# Adjustment of strain along [1-100] under uniaxial stress to a target lattice thermal conductivity at 300 K in MoS2 (P6_3/mmc)

For MoS2 (P6_3/mmc), the strain along [1-100] under uniaxial stress is sought at which the lattice thermal conductivity at 300 K equals 62.6 W/(m K) within a tolerance of 0.2 W/(m K). The calculations use PET-OMat-S+D3(BJ) in UPET. At settings other than -3, -2, -1 and 0 %, no runs could be done.

At -3 %, the first calculation yields 64.2 W/(m K). The value from the first run is too high, and that run used the extreme setting. Accordingly, the search continues on the one remaining side with -1 %, which gives 61.2 W/(m K). A straight line fitted through the two latest points meets the target near -1.9 %. The closest setting available, -2 %, yields 62.6 W/(m K). This lies within the tolerance, and the search ends after three runs.

The runs described above are listed below in the order in which they were carried out.

| strain (%) | lattice thermal conductivity at 300 K (W/(m K)) |
|---|---|
| -3 | 64.2 |
| -1 | 61.2 |
| -2 | 62.6 |